### Density of crystals of space group P6_3mc that contain sulfur: locating a target value

Which of the 10 crystals of space group P6_3mc that contain sulfur has a density of 4.6 g/cm³, within 0.1 g/cm³, is found by calculating candidates in turn with r2SCAN+D3(BJ) in GPAW. Known in advance for every candidate: the mean atomic mass.

```
candidate  mean atomic mass (u)
TiS2                       37.3
ZrS2                       51.8
ZnHgS2                     82.5
HfS2                       80.9
MoSeS                      69.0
Ga2SeS                     62.6
GaInSeS                    73.9
WTeS                      114.5
ZrSeS                      67.4
TiSeS                      53.0
```

In earlier results for crystals of space group P6_3mc that contain sulfur, the mean atomic mass and the density mostly rise together: a higher mean atomic mass, a higher density. This trend guides the search among the candidates. The first candidate is TiS2. Its density comes out at 3.2 g/cm³. Since the value is below the target, we move to a higher mean atomic mass and take TiSeS, whose mean atomic mass is 53.0 u. The result is 4.3 g/cm³. A straight line through the last two results puts the target at a mean atomic mass of about 57.3 u. Of the remaining candidates, Ga2SeS comes nearest (62.6 u). It gives 4.5 g/cm³. The result is within the tolerance, so this is the crystal that was looked for.